Biaxial strain in the (0001) plane required for a target volume per atom in MoSeS (P-3m1)

We want to find the biaxial strain in the (0001) plane that brings the volume per atom of MoSeS (P-3m1) to 19.513 Å³, within 0.080 Å³. The volume per atom is calculated with PET-MAD-S 1.6+D3(BJ), using UPET. Calculations can be run only at the following settings: 0, +1.2, +2.4 and +3.6 %.

A first run at 0 % gives 19.249 Å³. With the result too low, the choice of the next setting follows from the fact that stretching a crystal usually gives it more volume. Running +1.2 % gives 19.670 Å³. Between 0 % and +1.2 %, two adjacent settings, the result passes through 19.513 Å³, yet neither setting lands within the tolerance. The closest result is 19.670 Å³, from +1.2 %. A linear estimate places 19.513 Å³ at roughly +0.8 %.